Using VASP with PBE, we determined which strain along [0001] under uniaxial stress brings the volume per atom of Ti2CN (P-3m1) to 10.01 Å³, allowing a deviation of 0.01 Å³. Runs are available at 0, +0.75, +1.5 and +2.25 % and at no other settings.

A calculation at +1.5 % gives a value of 10.06 Å³.

The current value is too high. As stretching a crystal usually gives it more volume, the appropriate next setting is +0.75 %, and this yields 10.01 Å³.

As this falls within the tolerance, the search stops, having taken two runs in total.